Using PET-MAD-S 1.6 in UPET, we calculate the maximum zone-centre phonon frequency without LO shift of 8 crystals of space group P6_422 one by one until a value of 566.42 cm⁻¹, within 10.00 cm⁻¹, is found. We begin from the volume per atom of the candidates, taken from earlier calculations and given in the table that follows.

<table>
<tr><th>candidate</th><th>volume per atom (Å³)</th></tr>
<tr><td>NbCu2</td><td>14.134</td></tr>
<tr><td>ZnSe</td><td>20.617</td></tr>
<tr><td>CrSi2</td><td>11.659</td></tr>
<tr><td>ZnS</td><td>17.735</td></tr>
<tr><td>ZnO</td><td>10.574</td></tr>
<tr><td>TaRu2</td><td>15.357</td></tr>
<tr><td>ZnTe</td><td>25.958</td></tr>
<tr><td>TaAg2</td><td>17.317</td></tr>
</table>

Among crystals of space group P6_422, a larger volume per atom mostly goes with a lower maximum zone-centre phonon frequency without LO shift, as earlier results show. This tells us which candidates to try first.

Starting with ZnS, we obtain a maximum zone-centre phonon frequency without LO shift of 337.33 cm⁻¹. The result lies below the target, and we therefore turn to a crystal with a smaller volume per atom: ZnO, whose volume per atom is 10.574 Å³. It gives 571.98 cm⁻¹. The result agrees with the target within the tolerance, so the search ends with this crystal.